Which of 9 films that contain germanium has an ionisation energy of 6.307 eV, within 0.200 eV? We calculate the ionisation energy for one candidate at a time, with PBE0@PBE in GPAW. All structures had first been relaxed with a separate method, r2SCAN.

From earlier calculations we already know the band gap for each candidate:

| candidate | crystal structure | film | band gap (eV) |
|---|---|---|---|
| Ge2N2O(110) | Cmc2_1 | 19.7 Å | 4.37 |
| Ge3N4(0001) | P6_3/m | 7.7 Å | 2.80 |
| GeSnSeS(11-20) | R3m | 6.0 Å | 1.91 |
| GeO2(100) | rutile | 4.4 Å | 5.20 |
| SiGeO4(110) | C222_1 | 14.9 Å | 6.98 |
| MgGeO2(001) | Pnma | 10.1 Å | 3.29 |
| SiGe5(010) | Imm2 | 18.2 Å, H-capped | 1.83 |
| Al2SiGeO7(010) | Cm | 7.8 Å | 5.55 |
| Si2Ge3Sn(010) | Imm2 | 12.1 Å, H-capped | 1.89 |

Earlier results for films that contain germanium show that those with a larger band gap mostly have a higher ionisation energy. We use this to guide the choice.

We start with SiGeO4(110). Its ionisation energy comes out as 9.985 eV. That is too high, so the next crystal should have a smaller band gap: MgGeO2(001), with 3.29 eV. It gives 6.305 eV. That is close enough to the target of 6.307 eV, so this crystal is the answer.